Which of 11 crystals that contain oxygen has a volume per atom of 10.01 Å³, within 0.30 Å³? To find out, the volume per atom is calculated with PBEsol in VASP 6.6.1 for one candidate at a time. For every candidate the mean atomic mass is known in advance. The values are given below.

| candidate | structure | mean atomic mass (u) |
|---|---|---|
| ZrSi2PbO8 | Pmmm | 40.22 |
| InCuSi2O6 | R3 | 33.05 |
| ZrHfSi2O8 | Imm2 | 37.82 |
| HfTiVWO8 | Pm | 49.09 |
| Nb4As2O | P-6m2 | 76.78 |
| Sn2As2O7 | P2_1/c | 45.39 |
| AuW2SbO8 | P2 | 67.87 |
| KNaTaNbO6 | Pmmm | 43.19 |
| Hf2TiGeO8 | P2/m | 50.46 |
| InAgO | C2/m | 79.56 |
| DyNbO4 | I4_1/amd | 53.23 |

For crystals that contain oxygen, earlier results link a higher mean atomic mass to a larger volume per atom in most cases. The choice of the next candidate follows this rule.

A first calculation, for Nb4As2O, yields a volume per atom of 16.38 Å³. Above the target as it is, this result calls for a crystal with a lower mean atomic mass. The choice falls on Sn2As2O7, with 45.39 u, which gives 16.71 Å³. The result for Sn2As2O7 moved away from the target, against the rule of thumb, so the mean atomic mass is evidently not all that counts. The search therefore continues. Being too high, the value points to a lower mean atomic mass. Accordingly, InCuSi2O6 (33.05 u) is calculated next, giving 9.81 Å³. That matches the target of 10.01 Å³ within the tolerance, so this is the crystal that was looked for.